### Basal-plane phonon-limited resistivity at 300 K of CaCuO2 (P4/mmm) as a function of pressure

Using PBEsol in the unnamed code, runs at several settings of the pressure are made until the basal-plane phonon-limited resistivity at 300 K of CaCuO2 (P4/mmm) lies within 0.1 μΩ cm of 3.1 μΩ cm. The available settings are limited to 0, 5, 10 and 20 GPa.

A first calculation at 10 GPa gives 3.3 μΩ cm. The result is too high. With only one point the direction is unknown, so the next run is at 20 GPa, giving 2.8 μΩ cm. Between the adjacent settings 10 GPa and 20 GPa the result crosses 3.1 μΩ cm, but neither run is within the tolerance. Of the two, 10 GPa comes closest with 3.3 μΩ cm. Interpolating linearly, the target would be reached near 14.0 GPa.